Target: an effective hole mass of 3.485 mₑ for PbSO3 (P2_1/m), within 0.040 mₑ. The setting to vary is the biaxial strain in the (010) plane. All runs use PBEsol in GPAW. Settings are fixed in advance. They are 0, +0.75, +1.5 and +2.25 %, and runs are possible at these only.

The search starts at 0 %. The result is 2.663 mₑ.

Run one sat at the edge of the available settings. It came out too low. The remaining candidates all lie on one side. Next is +0.75 %. Its value is 2.820 mₑ.

The target is still ahead in the same direction. The next setting is +1.5 %. It yields 3.095 mₑ.

The last two runs define a straight line. It meets the target near +2.56 %. The run is made at +2.25 %, the nearest setting, and gives 3.493 mₑ.

This is within the tolerance. The search ends.